Finding the biaxial strain in the (010) plane at which Zr2HfTiO8 (C222) reaches a wanted volume per atom

At which biaxial strain in the (010) plane does the volume per atom of Zr2HfTiO8 (C222) reach 14.4 Å³, within 0.1 Å³? We answer this with MACE-MPA-0 calculations in MACE 0.3.16. Runs can be performed at -3, -1.5, 0, +1.5 and +3 %, but not at any intermediate setting.

Starting at +1.5 %, we obtain 14.2 Å³. So far the value is too low. We know that stretching a crystal usually gives it more volume, so the search continues with +3 % and obtains 14.4 Å³. That result meets the target of 14.4 Å³ within the tolerance, and we stop after two runs.